Finding the biaxial strain in the (0001) plane at which ZrTaNbVC4 (R3m) has the desired volume per atom

At what biaxial strain in the (0001) plane does the volume per atom of ZrTaNbVC4 (R3m) reach 11.286 Å³, within 0.020 Å³? This is determined by calculations with PET-OMat-S in UPET. The available settings are limited to 0, +1, +2 and +3 %, and no runs can be made at other values.

At +2 %, the first calculation yields 11.424 Å³. As stretching a crystal usually gives it more volume, and the present result is too high, the setting +1 % lies on the appropriate side. Its run gives 11.281 Å³. This agrees with the target of 11.286 Å³ within the tolerance. The search stops.